Picking one of the crystals that contain indium by its band gap

Among 12 crystals that contain indium, we are looking for one whose band gap is 0.9 eV, to within 0.1 eV. Each candidate is calculated in turn with LDA in SIESTA. From earlier calculations, we already know the volume per atom of each candidate. The table below lists these values.

```
candidate	structure	volume per atom (Å³)
In4Sb2AsP	P3m1	30.082
In2CuBi2	I4mm	23.909
AlIn3N4	Pmc2_1	13.836
Ga2InSb3	P3m1	30.099
AlGaInSb3	Imm2	30.231
Al2InP3	P3m1	21.798
In5AsP4	R3m	25.547
Ga3In3WO12	R3	11.122
Sc3InN4	P-43m	14.209
InAu2Sn2Pb	R3m	24.649
Al4InSb5	Cm	29.694
Al3GaIn4Se5S3	Pm	25.046
```

Among crystals that contain indium, a larger volume per atom usually goes with a smaller band gap, according to earlier results. This helps us decide which candidate to try next.

The first candidate is AlGaInSb3, and its band gap comes out at 0.3 eV. Too low. The next candidate should have a smaller volume per atom, so we pick Al3GaIn4Se5S3, with 25.046 Å³, and get 1.0 eV. That makes this crystal the one we wanted, and the search is done.